Identifying a crystal with a specified shear modulus among crystals of space group R-3m

This section reports on a search among 11 crystals of space group R-3m for one with a shear modulus of 31 GPa, with a tolerance of 3 GPa. Each candidate is calculated in turn with SevenNet-0 in SevenNet.

For each candidate, the mean nearest-neighbour distance has been determined in earlier calculations. These values are as follows.

| candidate | mean nearest-neighbour distance (Å) |
|---|---|
| Sn4BiSb3O14 | 2.145 |
| Pd3GePb2 | 2.743 |
| Hf4WC5 | 2.276 |
| Co3Sn2Te2 | 2.542 |
| HfNbB2 | 2.361 |
| Zr3Si3N8 | 1.974 |
| GdScTe2 | 2.977 |
| Zn2Al3InO8 | 1.967 |
| MgPbSe2 | 2.873 |
| TiCrC2 | 2.072 |
| TaV2Co6Ni3 | 2.456 |

Within crystals of space group R-3m, earlier results suggest that the shear modulus is mostly lower where the mean nearest-neighbour distance is larger. The candidates are chosen with this in mind.

The first candidate is Zn2Al3InO8, whose shear modulus comes out as 76 GPa. Because the result is too high, a candidate with a larger mean nearest-neighbour distance followed, namely TaV2Co6Ni3 with 2.456 Å. The calculated value is 62 GPa. The result lies above the target. Accordingly, Pd3GePb2 was selected, whose mean nearest-neighbour distance of 2.743 Å is larger. Its calculation yielded 13 GPa. Joining the last two results by a straight line gives a mean nearest-neighbour distance of about 2.638 Å for the target. Among those left, Co3Sn2Te2 (2.542 Å) is nearest, and its result was 39 GPa. The search is complete, and it has not produced a match. Taking the results to date and the guiding rule into account, the mean nearest-neighbour distance of the wanted crystal should be between 2.542 Å and 2.743 Å. The untried candidates do not include any with a value in that interval. The closest result obtained was 39 GPa, for Co3Sn2Te2.